# Search for a target band gap among crystals that contain germanium

The question was which of 10 crystals that contain germanium had a band gap of 4.383 eV, within 0.100 eV. I calculated the band gap for one candidate at a time with LAK in VASP 6.6.1. I used structures that had been relaxed beforehand with PBEsol.

The table below gives the known mean atomic mass of each candidate.

\begin{tabular}{lrr}
\hline
candidate & structure & mean atomic mass (u) \\
\hline
Cd2SiGeO6 & R3 & 42.2 \\
LaNi2SiGe & Fmm2 & 71.4 \\
CdGeAs4P2 & P-6m2 & 68.3 \\
Co2Ir2Si3Ge & Pm & 82.4 \\
Zr2HfGeO8 & Amm2 & 46.8 \\
Ti2GeO6 & C222 & 29.4 \\
Si5Ge4SnC2 & Pm & 47.8 \\
Rb2Ge2I3Br3 & Cm & 93.7 \\
Hf2Ti2Si3Ge & Pm & 76.2 \\
Mg4SiGeSn2N8 & P1 & 34.2 \\
\hline
\end{tabular}

For crystals that contain germanium, a higher mean atomic mass had mostly gone with a smaller band gap in earlier results. I chose candidates with that in mind.

1. The first candidate was Si5Ge4SnC2, and its band gap came out as 0.000 eV.
2. The result was below the target, so the next candidate needed a lower mean atomic mass. I chose Ti2GeO6 (29.4 u), which gave 4.425 eV.

Since that was close enough to 4.383 eV, this crystal was the one sought.